Finding the strain along [0001] under uniaxial stress at which Y2InN3 (P-3m1) reaches a target transverse strain

The aim is to find the strain along [0001] under uniaxial stress at which Y2InN3 (P-3m1) has a transverse strain of 0.488 %, within 0.040 %. Each run is an LDA calculation in Quantum ESPRESSO 7.5. No settings other than -2, -1, +1 and +2 % can be run.

At +2 %, the result is -0.418 %. The result so far is too low, and a crystal that is stretched in one direction usually shrinks across it. This points to -1 %. Result: 0.228 %. The last two results, joined by a straight line, reach the target at about -2.2 %. At -2 %, the nearest available setting, the result is 0.469 %. This matches the target within tolerance. Three runs in total.